Screening crystals that contain sulfur by band gap

This search goes through 12 crystals that contain sulfur to find one whose band gap is 2.421 eV, within 0.100 eV. Candidates are run one at a time with G0W0@LDA in ABINIT. The crystal structures were relaxed beforehand with PBE, a different method from the one used for these values. For every candidate, the mean atomic mass is known beforehand and given below.

| candidate | structure | mean atomic mass (u) |
|---|---|---|
| BaS | P6_3/mmc | 85 |
| BeS | zinc blende | 21 |
| KNaH2S2 | Pm | 21 |
| Li2Be2CS | P4mm | 13 |
| Cd3Se2S | P3m1 | 88 |
| CaBe2CS | P3m1 | 20 |
| Ag3SI | R3 | 97 |
| Cd2SeS | P-4m2 | 84 |
| Zn2SeS | P-4m2 | 60 |
| CdS | zinc blende | 72 |
| Na2S | antifluorite | 26 |
| Zn2SeS | P3m1 | 60 |

To choose the next candidate, the workflow relies on earlier results for crystals that contain sulfur: in these, a higher mean atomic mass mostly comes with a smaller band gap.

Our first calculation, for CaBe2CS, gives a band gap of 2.243 eV. Since the value is too low, we pick Li2Be2CS, whose mean atomic mass is lower at 13 u. The calculation gives 2.377 eV. This crystal therefore meets the target of 2.421 eV, and the search is complete after two runs.